### Screening crystals of three elements for a chosen band gap

This section records a search among 14 crystals of three elements for one with a band gap of 1.84 eV, within 0.20 eV. Each candidate was calculated in turn with LDA in GPAW. Before the calculations, the crystal structures had been relaxed with PBEsol.

For all candidates, the mean atomic mass was known beforehand. It is listed here.

\begin{tabular}{lrr}
\hline
candidate & structure & mean atomic mass (u) \\
\hline
V2MnNi & P4/mmm & 54 \\
Cs4HgP2 & R-3m & 113 \\
NiCu4Ag3 & Pmm2 & 80 \\
CuBiO2 & P2\_1/m & 76 \\
InTlSe2 & I4/mcm & 119 \\
YScO3 & R-3 & 36 \\
HfW2O6 & C2 & 71 \\
NbInO4 & P-4m2 & 45 \\
Mg2TiO4 & I-42d & 23 \\
YSc3O6 & R3 & 32 \\
ScAl3O6 & R3 & 22 \\
Li2ZrO3 & C2/c & 26 \\
ZrHfSe4 & Cmmm & 98 \\
In2Ni3Se2 & R-3m & 81 \\
\hline
\end{tabular}

For crystals of three elements, earlier results indicate that a higher mean atomic mass mostly goes with a smaller value of band gap, and I chose the candidates with this in mind.

The first candidate is In2Ni3Se2, and its band gap comes out as 0.00 eV.

The result lies below the target, so the next candidate was NbInO4, with a lower mean atomic mass of 45 u. Its result is 1.98 eV.

So this is the crystal that the search was meant to find, reached after two runs.